## Thickness of a film with (110) faces as a control parameter for the electron affinity of CdTe (zinc blende)

For CdTe (zinc blende), the thickness of a film with (110) faces required to bring the electron affinity to 3.845 eV, within 0.020 eV, was established by a series of PBE calculations with GPAW 26.7.0. Runs can be performed only at the settings 7, 9.3, 11.7 and 14 Å, and no intermediate values are accessible.

At 11.7 Å, a value of 4.050 eV was obtained. A second run at 14 Å was made to determine the direction, since the first value was too high. It yielded 4.144 eV.

A step in the opposite direction, to 9.3 Å, was taken because the previous one had increased the deviation. This gave 3.951 eV. The result moved toward the target without reaching it. A run at 7 Å, further in the same direction, gave 3.841 eV. This result agrees with the target within the tolerance, so that no further runs were required.